# Finding the share of Na replaced by Li at which NaI (rock salt) reaches a target band gap

At which share of Na replaced by Li does the band gap of NaI (rock salt) reach 4.932 eV, within 0.030 eV? Calculations with HSE06@PBE in GPAW 26.7.0 are used to find it. Geometries were taken from a prior relaxation with r2SCAN. The available settings are 0, 25, 75 and 100 %, and runs at any other setting are not possible.

A first calculation at 100 % yields 5.227 eV. Too high at the extreme setting, so the next run moves inward. At 75 % the result is 4.929 eV. This matches the target within tolerance. Two runs in total.